Tuning the density of TiNi2PdSi4 (Pm) by biaxial strain in the (001) plane

The task is to find the biaxial strain in the (001) plane at which the density of TiNi2PdSi4 (Pm) reaches 6.160 g/cm³, within 0.007 g/cm³. This is determined by calculations with LDA in VASP. Permitted settings for the runs: -3, -2, -1 and 0 %.

At -1 %, the calculated value is 6.117 g/cm³.

Stretching a crystal usually lowers its density, and the value so far is too low. The next run accordingly uses -2 % and yields 6.164 g/cm³. The deviation from the target is within the tolerance, which ends the search.